**Tuning the mean nearest-neighbour distance of HfNb4N5 (I4/mmm) by pressure**

Target: mean nearest-neighbour distance of HfNb4N5 (I4/mmm) equal to 2.191 Å, tolerance 0.001 Å. Variable: pressure. Method: PBE. Program: Quantum ESPRESSO. Runs are available only at the following settings: 0, 3, 6 and 12 GPa.

First run: setting 0 GPa, result 2.206 Å. The current result is too high. It is known that pressure usually brings the atoms closer together. Accordingly, 3 GPa is chosen next. Result: 2.198 Å.

A straight line through the last two runs reaches the target at about 5.6 GPa. The nearest available setting is 6 GPa, which gives 2.191 Å. This value lies within the tolerance around the target of 2.191 Å, so the search stops here.